## Finding the pressure at which ZnSe (wurtzite) reaches a target band gap

Sought: the pressure that brings the band gap of ZnSe (wurtzite) to 2.567 eV, within 0.007 eV. Each run uses HSE06@PBE in GPAW. Before these calculations, all structures had been relaxed with PBEsol. Runs are restricted to 0, 0.5, 1 and 2 GPa, and the search is confined to these settings.

At 1 GPa, the first calculation gives 2.500 eV. The value is too low. One run gives no direction, so the next run is at 2 GPa, giving 2.569 eV. That result is within the tolerance, and the search stops after two runs.